This memo records a search for the share of Si replaced by C at which Si (diamond) has a volume per atom of 14.267 Å³, within 0.700 Å³, using Tersoff in LAMMPS. Only the settings 0, 25, 50 and 100 % can be run.

The search starts at 0 %, which gives 20.035 Å³. The extreme setting used first gave a value above the target, so the search continues on one side only, with 50 %. The result is 10.085 Å³.

Drawing a straight line through the last two points puts the target near 29 %. The run at 25 %, the closest available setting, gives 14.208 Å³. The result meets the target of 14.267 Å³ within tolerance. The search ends after three runs.